**Setting the electron affinity of MgCdCl4 (single layer) through the strain along the line at right angles to a shortest lattice vector under uniaxial stress**

The task is to find the strain along the line at right angles to a shortest lattice vector under uniaxial stress at which MgCdCl4 (single layer) has an electron affinity of 3.308 eV, within 0.006 eV. I use r2SCAN calculations in VASP 6.6.1 for it. These values use structures that I first relax with PBEsol. The available runs cover 0, +1, +2 and +4 %, with nothing in between.

My first run is at +1 %. It gives 3.220 eV. That falls short of the target, but one run alone does not show which way to go. At +2 % I get 3.249 eV. Going by a straight line through the last two points, the target lies at about +4.0 %. So I take +4 %, the nearest setting, which gives 3.308 eV. That result is close enough to 3.308 eV, and the search ends after three runs.